Matching a target volume per atom within a set of crystals that contain indium

Among 13 crystals that contain indium, we look for one with a volume per atom of 20.437 Å³, within 0.600 Å³, calculating the volume per atom with PBE+D3(BJ) in CP2K for one candidate at a time.

The table below gives the mean atomic mass of each candidate, which is known beforehand.

| candidate | structure | mean atomic mass (u) |
|---|---|---|
| In4Sb3As | P-4m2 | 112 |
| In3AsPN | P3m1 | 77 |
| GaInS3 | R-3 | 56 |
| In2O3 | Ia-3 | 56 |
| In2PN | R3m | 69 |
| InAs | rock salt | 95 |
| Ga2In2Bi3As | R3m | 134 |
| GaIn3P4 | Amm2 | 67 |
| AlIn2SbN2 | P3m1 | 68 |
| AlGa3In2Sb3As3 | Cm | 88 |
| AlInSbAs | Pmm2 | 85 |
| AlInAs2 | R3m | 73 |
| Ga3InSb2As2 | Amm2 | 90 |

In earlier results for crystals that contain indium, candidates with a higher mean atomic mass mostly also had a larger volume per atom, so we let the mean atomic mass steer the search.

1. We begin with Ga2In2Bi3As, whose volume per atom comes out at 33.088 Å³.
2. Being above the target, this calls for a candidate with a lower mean atomic mass. AlInSbAs, at 85 u, gives 28.777 Å³.
3. The result exceeds the target, which points to a lower mean atomic mass. We therefore take GaInS3 (56 u) and obtain 20.241 Å³.

This is close enough to 20.437 Å³ to satisfy the tolerance, and we take this crystal as the result.